### Picking a crystal from crystals of space group R3m by its effective hole mass

Which of 13 crystals of space group R3m had an effective hole mass of 1.52 mₑ, within 0.02 mₑ? To find out, we calculated the effective hole mass of one candidate at a time, using r2SCAN+D4 in the unnamed plane-wave code. The band gap of each candidate was already known from earlier calculations. We listed these values in the table below.

```
candidate	band gap (eV)
BiSbSe3	0.44
Al2Ga3SbAs4	0.47
Cd5SeS4	1.21
Al3In2As3P2	1.25
Mg5SeS4	3.46
Al4SbAs2P	0.72
Ga2In5P7	1.00
Zn5SeS4	2.20
Al5As2P3	1.69
In2TeSe	0.61
In2SeS	1.02
Zn2Cd2SeS3	1.65
Rb2IBrO6	3.75
```

Among crystals of space group R3m, a larger band gap had mostly gone together with a larger effective hole mass in earlier results. This pattern helped us decide which candidate to try.

1. We started with In2TeSe. Its effective hole mass was 0.21 mₑ.
2. We were below the target. Following the rule of thumb, we tried Mg5SeS4, whose band gap of 3.46 eV is larger. The result was 0.75 mₑ.
3. Since the value was too low, the next candidate needed a larger band gap. We took Rb2IBrO6 (3.75 eV), which gave 1.52 mₑ.

The value lay within the tolerance, so this crystal was the one, and the search was complete after three runs.